Screening films with (001) faces that contain chlorine for a wanted electron affinity

Among 11 films with (001) faces that contain chlorine, we search for one with an electron affinity of 2.11 eV within 0.10 eV, calculating each candidate separately with PBEsol in Quantum ESPRESSO 7.5.

The table below lists the mean nearest-neighbour distance of every candidate, taken from earlier calculations.

| candidate | crystal structure | film | mean nearest-neighbour distance (Å) |
|---|---|---|---|
| KCl(001) | rock salt | 15.6 Å | 3.103 |
| Sr2Ca3Cl10(001) | – | 10 Å, Sr at the surface | 2.712 |
| CsCl(001) | rock salt | 10.4 Å | 3.409 |
| InAgCl2(001) | – | 9 Å, Ag at the surface | 2.627 |
| Hg2P3Cl(001) | C2/c | 3.7 Å | 2.356 |
| Ba2Ca3Cl10(001) | – | 10 Å, Ba at the surface | 2.732 |
| LiCl(001) | rock salt | 12.8 Å | 2.484 |
| AgCl(001) | rock salt | 5.4 Å | 2.662 |
| Ca3Mg2Cl10(001) | – | 10 Å, Mg at the surface | 2.483 |
| BaCl2(001) | Pnma | 9.4 Å | 3.021 |
| Na5Br2Cl3(001) | C2/m | 12.8 Å | 2.764 |

Earlier results for films with (001) faces that contain chlorine show that those with a larger mean nearest-neighbour distance mostly have a smaller electron affinity. This was used to guide the choice of the next candidate.

The first candidate is Ca3Mg2Cl10(001), and its electron affinity comes out as 2.54 eV.

Since the value is too high, the next candidate is InAgCl2(001), with a larger mean nearest-neighbour distance of 2.627 Å. Its result is 4.00 eV.

Contrary to the rule of thumb, the result for InAgCl2(001) is further from the target. This means the mean nearest-neighbour distance is not all that counts, and another candidate is needed. Since the value is too high, the next candidate is KCl(001), with a larger mean nearest-neighbour distance of 3.103 Å. Its result is 1.21 eV.

The last two results give a linear estimate of about 2.949 Å for the mean nearest-neighbour distance. Among the candidates left, BaCl2(001) is closest with 3.021 Å, and its result is 1.57 eV.

Because this is too low, we move to a smaller mean nearest-neighbour distance and calculate Na5Br2Cl3(001), whose mean nearest-neighbour distance is 2.764 Å. This gives 2.10 eV.

This crystal meets the target within the tolerance, which ended the search after five runs.